Sought: one of 14 crystals that contain tantalum with a volume per atom of 18.6 Å³, within 0.7 Å³. Candidates are calculated one at a time with PBE in VASP. The following table gives the known mean atomic mass of each candidate.

| candidate | structure | mean atomic mass (u) |
|---|---|---|
| Ta2SiI2 | P4/mmm | 129 |
| RbTaS2 | P4/mmm | 83 |
| TiTa3Si8 | C222 | 68 |
| TaH4 | C2/m | 37 |
| Ta2SiN2 | P-3m1 | 84 |
| Y3TaF2 | P-62m | 81 |
| La2Ta2O | P4/nmm | 131 |
| Ta2Bi2O | P6/mmm | 159 |
| TaH5 | F-43m | 31 |
| TaNb2O5 | P4/mmm | 56 |
| LuTa2 | cubic Laves | 179 |
| Ta2AlN3 | P3m1 | 72 |
| TaSi3 | Cu3Au type | 66 |
| TaAs | rock salt | 128 |

Within crystals that contain tantalum, earlier results show mean atomic mass and volume per atom mostly rising together, a higher mean atomic mass with a larger volume per atom. This guides the search.

1. The first candidate is TiTa3Si8, with a volume per atom of 14.6 Å³.
2. The value falls short of the target, so the next candidate has a higher mean atomic mass. Ta2SiN2, at 84 u, gives 13.6 Å³.
3. Ta2SiN2 gives a result further from the target, contrary to the rule of thumb. So more than mean atomic mass matters. Since the value falls short of the target, we turn to a crystal with a higher mean atomic mass, TaAs (128 u). Its result is 18.3 Å³.

That is close enough to the target, and this crystal is the one looked for.